**Screening crystals that contain carbon by density**

Our search covers 8 crystals that contain carbon. The target is a density of 3.017 g/cm³ with a tolerance of 0.300 g/cm³. Each step is one calculation with PBE in GPAW.

Each candidate comes with a known mean atomic mass, as listed here.

```
candidate    structure  mean atomic mass (u)
NbCr2C3          P-3m1                 38.82
Si3CO8            Fmm2                 18.69
Ti2V2CN3          Pmm2                 31.46
Hf2NbC2N          I4mm                 81.32
NbSi3Ge3C          R3m                 50.88
Ti2WC3          I4/mmm                 52.60
Y2Re4SiGeC2       Amm2                104.74
Ca4Si6BC            R3                 29.30
```

A trend from earlier results guides the choice. Among crystals that contain carbon, those whose mean atomic mass is higher mostly have a density that is higher.

1. We begin with NbCr2C3. Its density comes out as 6.746 g/cm³.
2. That is too high, so next we pick a crystal with a lower mean atomic mass: Si3CO8, at 18.69 u. It gives 1.948 g/cm³.
3. From the last two points, a straight line gives a mean atomic mass of about 23.17 u for the target. We pick Ca4Si6BC, whose mean atomic mass of 29.30 u is nearest, and obtain 2.654 g/cm³.
4. A straight line through the last two results puts the target at a mean atomic mass of about 34.76 u. Of the crystals left, Ti2V2CN3 comes nearest, with 31.46 u. It gives 5.619 g/cm³.

The search ends here without a match. Judging by the results so far and the rule that guided the search, the wanted crystal should have a mean atomic mass between 29.30 u and 31.46 u. None of the untried candidates falls in that range. The closest result came from Ca4Si6BC, at 2.654 g/cm³.